This study searches 14 crystals that contain cadmium for a minimum direct gap of 0.616 eV within 0.080 eV. Each candidate is evaluated in turn with WC as implemented in Quantum ESPRESSO. Prior to these calculations, all structures were relaxed using r2SCAN. The mean atomic mass, already known for every candidate, is listed below.

```
candidate          mean atomic mass (u)
CdS (wurtzite)                     72.2
CdS (NiAs type)                    72.2
Cd5HgS6 (P3m1)                     79.6
Sc3AlCd2O8 (R-3m)                  36.8
ZnCd5Se3S3 (P3m1)                  80.0
Zn4CdS5 (R3m)                      53.4
CdCN2 (R-3m)                       38.1
Cd2AgCCl (P4/mmm)                  76.0
Zn2Cd2SeS3 (R3m)                   66.3
Mg4CdS5 (R3m)                      37.0
Cd5Te4Se (I-4m2)                  115.1
Ba2CdN2 (I4/mmm)                   83.0
MgCdS2 (P3m1)                      50.2
BeCd2SeS2 (P3m1)                   62.8
```

Earlier results for crystals that contain cadmium indicate that those with a higher mean atomic mass mostly have a smaller minimum direct gap, and this trend guides the choice of candidates. The search starts with Zn4CdS5, yielding 1.443 eV. With the value too high, a higher mean atomic mass is sought, and Cd2AgCCl (76.0 u) is selected. It returns 0.627 eV. Agreement with 0.616 eV is achieved within the tolerance, identifying this crystal as the one sought.